**Search over strain along [001] under uniaxial stress for a target volume per atom in AlCoAg (I4mm)**

Using Quantum ESPRESSO with PBE, we look for the strain along [001] under uniaxial stress at which the volume per atom of AlCoAg (I4mm) comes to 14.048 Å³, to within 0.006 Å³. At settings other than -1.6, -0.8, 0, +0.8 and +1.6 %, no runs can be done.

The search begins at -1.6 %, with a result of 13.934 Å³. The value so far is too low. Since stretching a crystal usually gives it more volume, the next run moves to -0.8 %, which gives 13.963 Å³. From the last two results, a straight line suggests roughly +1.54 %. The nearest choice is +1.6 %, which gives 14.050 Å³. Target reached: +1.6 % gives 14.050 Å³, close enough to 14.048 Å³, after three runs in all.